Tuning the minimum direct gap of SrGaSiH (P3m1) by biaxial strain in the (0001) plane

The search concerns SrGaSiH (P3m1) and asks which biaxial strain in the (0001) plane brings its minimum direct gap to 2.43 eV, within 0.01 eV. The answer is obtained from PBE0@PBE calculations in GPAW. The crystal structures had been relaxed with PBEsol beforehand. Calculations are available only at -2, -1, 0 and +1 %.

At 0 %, the starting point, the calculation gives 2.33 eV. Since the result falls short of the target and the direction of the dependence is not yet known, a further run follows at +1 %. The result there is 2.21 eV. A straight line through the last two runs reaches the target at about -0.8 %. The nearest available setting lies at -1 %, where the result is 2.42 eV. The value is thus close enough to the target of 2.43 eV, and the search concludes.

The table below summarises every run described above, in the sequence in which it was performed.

| strain (%) | minimum direct gap (eV) |
|---|---|
| 0 | 2.33 |
| 1 | 2.21 |
| -1 | 2.42 |